At what biaxial strain in the (0001) plane does WMo3S8 (P-6m2) get a minimum direct gap of 2.970 eV, within 0.010 eV? Calculations with PBE0@PBE in GPAW 26.7.0 answer that. The crystal structures had been relaxed with PBE+D3(BJ) before these calculations. Keep in mind that calculations could only be done for -1, -0.5, 0, +0.5 and +1 %.

I began at +1 % and got 2.812 eV. With the first run at the end of the range already too low, the search could only move one way. Running +0.5 % gave 2.876 eV.

Based on a straight line through the previous two runs, about −0.23 % should do it. Running at 0 %, the nearest option, gives 2.943 eV. Since the change was in the right direction but too small, −0.5 % comes next, with 3.011 eV. The search ends without a match. Results for −0.5 % and 0 % bracket 2.970 eV, yet both miss the tolerance. Of the two, 0 % is closer (2.943 eV). A linear estimate puts the target at about −0.20 %.